## Selection of a crystal with a target band gap from crystals that contain magnesium

The question is which of 10 crystals that contain magnesium has a band gap of 3.1 eV, within 0.1 eV. Candidates were calculated one after another with LDA using GPAW 26.7.0. Before the present calculations, all structures had been relaxed using PBEsol.

For all candidates, the mean atomic mass is known in advance, as listed below.

| candidate | structure | mean atomic mass (u) |
|---|---|---|
| Mg2TiSnO6 | R3 | 31.12 |
| MgZn2CdTe4 | Cm | 97.23 |
| Mg3FeF8 | Cmmm | 23.40 |
| MgCd2SeS2 | I-4m2 | 65.37 |
| Ca2MgS3 | Immm | 33.44 |
| MgZn2CdO4 | Pm | 41.43 |
| MgAs2O6 | C2/m | 30.02 |
| Mg2TiSiO6 | R3 | 22.06 |
| MgZn2SeS2 | I-4m2 | 49.69 |
| BaMgBiCl | P4/nmm | 101.52 |

In the search, use was made of the tendency, seen in earlier results for crystals that contain magnesium, of a higher mean atomic mass to go mostly with a smaller band gap.

First, Mg2TiSiO6 was calculated, yielding a band gap of 3.4 eV.

The target having been exceeded, Mg2TiSnO6 was chosen for its higher mean atomic mass of 31.12 u. Its calculation gave 3.1 eV.

The result matches the target of 3.1 eV, and the search among the crystals was ended.